We want to find the biaxial strain in the (110) plane at which SrHfO3 (P4/mbm) has a mean nearest-neighbour distance of 2.1359 Å, give or take 0.0030 Å. To find it, we run PBEsol in the unnamed plane-wave code. We can only run the calculation at a fixed set of settings, namely -4.5, -3, -1.5 and 0 %.

We start at 0 % and get 2.1769 Å. The value so far is too high. We know that stretching a crystal usually moves its atoms apart, so the next setting should lie on the side that corrects this. That points to −1.5 %, which gives 2.1558 Å. Using a straight line through the two latest runs, we'd expect the target at about −2.9 %. We run the nearest setting, −3 %, and get 2.1352 Å. That meets the target of 2.1359 Å within the tolerance. The search took three runs in total.